At which biaxial strain in the (0001) plane does the volume per atom of Y2Ni2BiSb (R3m) reach 21.6 Å³, within 0.1 Å³? We answer this with PBEsol calculations in VASP. Calculations can be done at -3, -1.5, 0, +1.5 and +3 % only, which sets the resolution of the answer.

The first run, at 0 %, gives 21.1 Å³. The current result is too low, and stretching a crystal usually gives it more volume. The search accordingly continues with +3 % and obtains 21.9 Å³.

From the last two runs, a linear estimate gives +1.9 %. At +1.5 %, the closest available setting, the result is 21.5 Å³. That meets the target of 21.6 Å³ within the tolerance. The search ends after three runs.